## Adjustment of share of Sr replaced by Ba to meet a density specification for SrS (rock salt)

The task is to locate the share of Sr replaced by Ba at which SrS (rock salt) reaches a density of 4.06 g/cm³, with a tolerance of 0.03 g/cm³. Calculations were done with r2SCAN in GPAW. Only the following settings can be checked: 0, 25, 75 and 100 %.

First, at 100 %: 4.21 g/cm³.

Too high at the extreme setting means every candidate left lies on one side of it. The next run uses 75 % and returns 4.06 g/cm³. This lies within tolerance of the target of 4.06 g/cm³, and the search ends after two runs.